For AlBiS3 (R3c), which pressure brings the density to 5.14 g/cm³, within 0.01 g/cm³? We calculate it with PET-OMat-S, using UPET 0.3.1. The settings we can actually compute are 0, 0.5, 1 and 1.5 GPa, and no others.

We start at 0 GPa and get 5.05 g/cm³. The current value is too low, and pressure raises the density. So the next run uses 1 GPa. The result is 5.14 g/cm³. That meets the target: 1 GPa, with 5.14 g/cm³, after two runs.